Matching a wanted elastic constant C33 among crystals that contain germanium

To find an elastic constant C33 of 105.33 GPa, within 7.00 GPa, among 9 crystals that contain germanium, we calculate the elastic constant C33 of single candidates in turn, with PET-MAD-S 1.6 in UPET 0.3.1. Earlier calculations give the following values of volume per atom for the candidates.

```
candidate  structure  volume per atom (Å³)
Zr4Ge3Sn        P3m1                  22.2
HgGeTe2         R-3m                  27.6
CaMoGeO6        P312                  12.3
Ru4Si3Ge          R3                  13.4
BeGeAs2          R3m                  20.0
GeS2          P3_121                  23.4
ZnGeSe2         R-3m                  20.5
GeSn        wurtzite                  29.1
Ta2Si3Ge        P4mm                  14.7
```

For crystals that contain germanium, earlier results suggest that volume per atom and elastic constant C33 mostly move in opposite directions. A candidate with a larger volume per atom is therefore likely to have a lower elastic constant C33, and we choose accordingly.

Our first candidate, CaMoGeO6, has an elastic constant C33 of 121.38 GPa.

This is too high, so we turn to a crystal with a larger volume per atom: Ru4Si3Ge, whose volume per atom is 13.4 Å³. It gives 278.82 GPa.

For Ru4Si3Ge, the result went the wrong way despite the rule of thumb. Clearly the volume per atom does not decide everything, and the search goes on. Since we are above the target, we choose a crystal with a larger volume per atom. GeS2, at 23.4 Å³, gives 103.18 GPa.

This value is within the tolerance, so this crystal is the one we wanted.